Task: among 13 crystals that contain aluminium, find one with a Young's modulus of 103.18 GPa, within 7.00 GPa. Each candidate is calculated in turn with SevenNet-l3i5 in SevenNet 0.13.0.

Each candidate has a known volume per atom from earlier calculations. See the table.

<table>
<tr><th>candidate</th><th>volume per atom (Å³)</th></tr>
<tr><td>Y2AlFe2Sb (Amm2)</td><td>20.5</td></tr>
<tr><td>Y2ScAlO6 (P-6m2)</td><td>13.0</td></tr>
<tr><td>ZnAlFe2Co4 (P4/nmm)</td><td>11.8</td></tr>
<tr><td>Al3In2CuO8 (Cm)</td><td>11.4</td></tr>
<tr><td>Al8Sb3AsP4 (R3m)</td><td>24.5</td></tr>
<tr><td>MgScZnAl3O8 (R3m)</td><td>10.4</td></tr>
<tr><td>La2YAl3O9 (P-3m1)</td><td>10.8</td></tr>
<tr><td>Zn2Al2O5 (P6_3/mmc)</td><td>10.6</td></tr>
<tr><td>AlN (rock salt)</td><td>8.4</td></tr>
<tr><td>LaAl2Cu3O6 (C2/m)</td><td>12.4</td></tr>
<tr><td>Sc2AlN3 (P-3m1)</td><td>10.5</td></tr>
<tr><td>Y4AlGaN6 (Cm)</td><td>15.6</td></tr>
<tr><td>Y6AlGaN8 (C2/m)</td><td>13.4</td></tr>
</table>

For crystals that contain aluminium, those with a larger volume per atom mostly have a lower Young's modulus. This guides the choice.

First candidate: La2YAl3O9. Result: 249.89 GPa. The value is too high. A larger volume per atom should help, so we try Y4AlGaN6 (15.6 Å³). It gives 101.69 GPa. This is the crystal we were looking for.